# Adjusting the volume per atom of Mg2GaCuSe4 (I-42m) by varying the strain along [110] under uniaxial stress

To determine the strain along [110] under uniaxial stress at which Mg2GaCuSe4 (I-42m) attains a volume per atom of 23.836 Å³, within 0.010 Å³, a series of PBEsol calculations was carried out in VASP. Calculations are available only at 0, +0.8, +1.6 and +2.4 %, so the search is confined to these settings.

The value obtained at +1.6 %, the starting point, is 23.900 Å³.

Because stretching a crystal usually gives it more volume, a result that is too high points to the side of the range where +0.8 % lies, and the run at that setting gave 23.833 Å³.

This lies within the tolerance, and the search ended there.

Interpolated between the runs, the setting for exactly 23.836 Å³ lies at about +0.836 %.